## Searching crystals that contain strontium for a given volume per atom

Among 16 crystals that contain strontium, we look for one with a volume per atom of 35.4 Å³ ± 0.9 Å³. Candidates are calculated one by one with PBEsol in Quantum ESPRESSO 7.5. Each candidate's mean atomic mass, known in advance, is given below.

| candidate | mean atomic mass (u) |
|---|---|
| SrTi2GeO6 (P4/mmm) | 35.20 |
| Sr2ClF3 (Pn-3m) | 44.61 |
| Sr3Al6InCd2Sb3 (P31m) | 75.31 |
| BaSrNCl (R3m) | 68.60 |
| Sr2YTaO6 (I4/m) | 54.11 |
| Sr2H3NO6 (P-62m) | 24.02 |
| SrCaTi2O6 (P4/mmm) | 31.94 |
| SrZrN2 (R-3m) | 51.71 |
| SrAl2H2 (P-3m1) | 28.72 |
| Ba2SrTi4PbO12 (I4/mmm) | 47.65 |
| SrTi2PbO6 (Imm2) | 48.65 |
| SrGaCO2 (P4/mmm) | 40.27 |
| NaSrSb (half-Heusler) | 77.46 |
| SrCa6Si (P4/mmm) | 44.52 |
| Sr3V2O7 (I4/mmm) | 39.73 |
| BaSrScTaO6 (P4_2/mmc) | 54.69 |

In earlier results for crystals that contain strontium, mean atomic masses and volumes per atom mostly rise together. A higher mean atomic mass thus suggests a larger volume per atom.

1. SrAl2H2 is calculated first and gives 15.9 Å³.
2. To raise the result, the next crystal has a higher mean atomic mass: Sr3Al6InCd2Sb3, 75.31 u, giving 27.2 Å³.
3. Too low, so next a crystal with a higher mean atomic mass: NaSrSb, at 77.46 u. It gives 36.0 Å³.

This is the crystal sought, and the search stops here after three runs.